The task is to find, among 8 crystals of space group Imma, a crystal with a transverse speed of sound of 2.6 km/s, to within 0.1 km/s. Each candidate is calculated separately with MACE-MPA-0 in MACE. Earlier calculations give the mean nearest-neighbour distance for every candidate. These values are collected in the following table.

```
candidate  mean nearest-neighbour distance (Å)
TiAlCu                                  2.6144
HfVMn                                   2.6193
TiVMn                                   2.5473
ZrTaAl4                                 2.7770
ZrVMn                                   2.6008
FeCoB2                                  1.9506
Mg2ZrO4                                 2.0579
MgGa2O4                                 1.9322
```

Within crystals of space group Imma, earlier results show that the transverse speed of sound is mostly lower when the mean nearest-neighbour distance is larger. Candidates are chosen with this in mind.

First we calculate MgGa2O4: the transverse speed of sound is 4.1 km/s.

This is too high, so the next candidate has a larger mean nearest-neighbour distance: HfVMn, with 2.6193 Å. It gives 2.5 km/s.

With this result the target of 2.6 km/s is met, and the search among the crystals is complete.